Locating the strain along [100] under uniaxial stress at which Eu2TeS (P4/mmm) attains a target volume per atom

Objective: the strain along [100] under uniaxial stress at which Eu2TeS (P4/mmm) has a volume per atom of 28.35 Å³, to within 0.02 Å³. Method: PBEsol as implemented in VASP 6.6.1. Calculations are available only at the following settings: 0, +1, +2 and +3 %.

An initial run at 0 % gives 28.23 Å³.

The result so far is too low. Given that stretching a crystal usually gives it more volume, +1 % is chosen next and yields 28.35 Å³. This lies within the tolerance, and the search ends.